It is asked which of 13 crystals of the WC type has a volume per atom of 10.05 Å³, within 0.30 Å³. The volume per atom is calculated with rev-vdW-DF2 in VASP for one candidate at a time. Values of the mean atomic mass, known beforehand for every candidate, are collected in the following table.

```
candidate  mean atomic mass (u)
CoRh                         81
MoN                          55
FeNi                         57
TaP                         106
SnC                          65
InCd                        114
SiC                          20
NiMo                         77
BeAl                         18
TaAs                        128
CrN                          33
MoP                          63
TaN                          97
```

Earlier results for crystals of the WC type show that those with a higher mean atomic mass mostly have a larger volume per atom. This is used to guide the choice of candidates.

A value of 14.44 Å³ results for MoP, the first candidate.

This result is too high, so a crystal with a lower mean atomic mass is taken next: CrN, with a mean atomic mass of 33 u. It gives 8.00 Å³.

If the last two results are joined by a straight line, the target corresponds to a mean atomic mass of about 43 u. Among the remaining crystals, MoN, at 55 u, lies nearest. It yields 10.07 Å³.

The target of 10.05 Å³ is met within the tolerance, and the search among the crystals ends here.